# Locating, among crystals that contain tellurium, a crystal of given volume per atom

Which of 11 crystals that contain tellurium reaches a volume per atom of 29.398 Å³, within 0.300 Å³? To answer this, I computed the volume per atom of one candidate at a time with PBE+D3(BJ) in VASP. The mean atomic mass of each candidate is already known and is listed in the table below.

```json
[
  {"candidate": "InSb3Te4Se2", "structure": "Pm", "mean atomic mass (u)": 115},
  {"candidate": "TaIrTe4", "structure": "Pmn2_1", "mean atomic mass (u)": 147},
  {"candidate": "HfTeS", "structure": "P-3m1", "mean atomic mass (u)": 113},
  {"candidate": "GaIn3TeSe3", "structure": "Cm", "mean atomic mass (u)": 97},
  {"candidate": "ZrMoTe2Se2", "structure": "Pm", "mean atomic mass (u)": 100},
  {"candidate": "TiWTe2S2", "structure": "P3m1", "mean atomic mass (u)": 92},
  {"candidate": "Sc4Te5Se", "structure": "Cm", "mean atomic mass (u)": 90},
  {"candidate": "Sb2Te3", "structure": "R-3m", "mean atomic mass (u)": 125},
  {"candidate": "AlInTeSe2", "structure": "R3m", "mean atomic mass (u)": 85},
  {"candidate": "SnTeS", "structure": "P3m1", "mean atomic mass (u)": 93},
  {"candidate": "Nb2W2TeSeS6", "structure": "Pm", "mean atomic mass (u)": 79}
]
```

Among crystals that contain tellurium, a higher mean atomic mass has in earlier calculations mostly gone together with a larger volume per atom, and I relied on this to choose the next candidate.

My first calculation was for Nb2W2TeSeS6, giving 19.204 Å³. Since the result is below the target, the next candidate was Sb2Te3, with a higher mean atomic mass of 125 u. This gave 31.450 Å³. A straight line through the last two results puts the target at a mean atomic mass of about 117 u. Of the remaining candidates, InSb3Te4Se2 comes closest, at 115 u, and it gave 29.183 Å³. This crystal is therefore the one I was looking for.